Which of 10 crystals of space group P3m1 that contain tellurium has a linear thermal expansion coefficient at 300 K of 8.07 ×10⁻⁶/K, within 0.10 ×10⁻⁶/K? The linear thermal expansion coefficient at 300 K is calculated with PET-OMAD-S in UPET, one candidate at a time. From earlier calculations, the formation energy is available for every candidate. These values are tabulated below.

\begin{tabular}{lr}
\hline
candidate & formation energy (eV/atom) \\
\hline
MgZn2Te3 & -0.5309 \\
MgCd2Te3 & -0.5275 \\
HgCdTe2 & -0.2534 \\
MgZn2TeSe2 & -0.7331 \\
MgZnBeTe3 & -0.4733 \\
Mg2TeS & -1.0708 \\
Zn2CdTeSe2 & -0.5334 \\
ZnBeCdTe3 & -0.3211 \\
MgCd2TeS2 & -0.7309 \\
MgZnTe2 & -0.5931 \\
\hline
\end{tabular}

Among crystals of space group P3m1 that contain tellurium, earlier results indicate that a higher formation energy mostly goes with a larger linear thermal expansion coefficient at 300 K. The choice of candidates was guided by this.

The search begins with MgZnTe2, which gives 4.17 ×10⁻⁶/K. Below target, hence a candidate with a higher formation energy: HgCdTe2 (formation energy -0.2534 eV/atom) gives 8.14 ×10⁻⁶/K. This result meets the target of 8.07 ×10⁻⁶/K, so the crystal sought has been found, after two runs.